# Searching crystals of space group Pm that contain nitrogen for a given band gap

Among 14 crystals of space group Pm that contain nitrogen I want to find one with a band gap of 2.61 eV, within 0.10 eV. The band gap is computed with HSE06@PBE in GPAW for one candidate after another. Before these calculations, the structures had been relaxed with another method, namely PBE.

The table below lists the mean atomic mass of each candidate, which is already known.

```
candidate	mean atomic mass (u)
Si5GeN8	23.22
Lu2Y2N3F3	62.68
Hf3Si3N8	52.27
ZnAl6SnN8	28.63
ZrSi4GeN8	27.73
Zr2Si3GeN8	32.24
Hf2Ge3SnN8	57.55
Ge2SiN4	32.77
Al3GaIn4N8	45.13
Sn2CN4	43.64
Al5InN6	27.81
SiGe3Sn2N8	42.53
La2Y2N3F3	55.46
Al3GaP2N2	30.08
```

Within crystals of space group Pm that contain nitrogen, earlier results point to a trend: the mean atomic mass and the band gap mostly move in opposite directions. I choose the next candidate with this in mind.

The first candidate is Zr2Si3GeN8. It gives 3.46 eV.

The result is too high. The next candidate should have a higher mean atomic mass, so I take SiGe3Sn2N8, with 42.53 u, and obtain 2.56 eV.

That meets the target 2.61 eV within the tolerance, so the search ends with this crystal.